**Finding the pressure that sets the Fermi velocity of TiTaCN (R3m)**

The task is to find the pressure at which TiTaCN (R3m) has a Fermi velocity of 7.023 ×10⁵ m/s, within 0.008 ×10⁵ m/s. Each trial is a PBE calculation in FLEUR. Before these calculations were made, each structure was relaxed using LDA. The settings at which a run can be made are 0, 2, 4 and 6 GPa, and none besides.

The opening run is made at 0 GPa, and it returns 6.965 ×10⁵ m/s. With the first run made at a limit of the range and its value too low, settings on only one side are left for consideration. 2 GPa is selected next. The result is 7.022 ×10⁵ m/s. This meets the target of 7.023 ×10⁵ m/s within the tolerance, and the search ends after two runs.